Screening crystals of three elements by minimum direct gap

This search covers 12 crystals of three elements. The goal is a minimum direct gap of 2.410 eV, within 0.090 eV. Each candidate is calculated in turn with RPBE in VASP 6.6.1. The crystal structures were relaxed with r2SCAN before these calculations.

Each candidate has a known mean atomic mass. These values are listed here.

```
candidate  structure  mean atomic mass (u)
TaNbO5        Pmn2_1                 50.55
YNbO4           Cmmm                 40.97
LaNbO4          Cmmm                 49.30
Na5AgTe3       P-62m                 67.29
K3NbO8         I-42m                 28.18
Mg4TeS3           Pm                 40.12
NaPO3           R-3c                 20.39
GeSnO4         I-4m2                 42.56
SnSiO4        C222_1                 35.13
ScBN2            R3m                 20.95
LuNbO4          Cmmm                 55.31
InBN2            R3m                 38.41
```

Earlier results for crystals of three elements show a trend. Those with a higher mean atomic mass mostly have a smaller minimum direct gap. This trend guides the choice of candidates. For NaPO3, the first candidate, the minimum direct gap is 4.026 eV. The last result is too high. A higher mean atomic mass should help, so LaNbO4 (49.30 u) is calculated. It gives 2.457 eV. This crystal reaches 2.410 eV within the tolerance. The search stops here.